Goal: find the strain along [100] under uniaxial stress at which the volume per atom of ZrHfTaNbO8 (Cmm2) equals 12.71 Å³ to within 0.01 Å³. Method: PET-OMat-S calculations in UPET. For this question, the set of allowed settings is fixed: 0, +1, +2 and +3 %.

At 0 %, the first run gives 12.62 Å³. At this point the result is too low. It is known that stretching a crystal usually gives it more volume. Applying this, the next setting is +1 %, and the run gives 12.71 Å³. No further runs are needed, because this value is within the tolerance. In total, the search took two runs.